Searching crystals that contain cadmium for a crystal with the wanted formation energy

You want to know which of 10 crystals that contain cadmium comes to a formation energy of -1.141 eV/atom, give or take 0.070 eV/atom. I work through them one at a time with PBE in VASP 6.6.1. The mean nearest-neighbour distance of each candidate is known from earlier calculations and appears in the table below.

```
candidate           mean nearest-neighbour distance (Å)
Cd2AsF (P-6m2)                                    2.632
Zn2Cd5HgSe8 (P3m1)                                2.618
CdSi2GeO7 (C2)                                    1.716
Cd2Hg2SeS3 (Amm2)                                 2.596
Cd4SnTeSe4 (R3m)                                  2.903
Cd4Te3Se (R3m)                                    2.796
CdPbF4 (R-3m)                                     2.408
Zn2CdCoO4 (Pm)                                    2.010
AlGaCdS4 (P2)                                     2.327
Sc2CdSe4 (P-42m)                                  2.603
```

Earlier results for crystals that contain cadmium show that those with a larger mean nearest-neighbour distance mostly have a higher formation energy, and I use that to guide the choice.

1. My first calculation is for Cd4SnTeSe4 and gives -0.433 eV/atom.
2. Since the result lies above the target, I pick Cd2Hg2SeS3, whose mean nearest-neighbour distance is smaller at 2.596 Å. It gives -0.378 eV/atom.
3. With Cd2Hg2SeS3, the result gets worse instead of better, so the mean nearest-neighbour distance does not settle everything. Since the result lies above the target, I pick AlGaCdS4, whose mean nearest-neighbour distance is smaller at 2.327 Å. It gives -0.828 eV/atom.
4. From the last two results, a straight line gives about 2.140 Å for the mean nearest-neighbour distance. I take Zn2CdCoO4 (2.010 Å), the nearest candidate left, and get -1.105 eV/atom.

This meets the target -1.141 eV/atom within the tolerance, and the search ends with this crystal.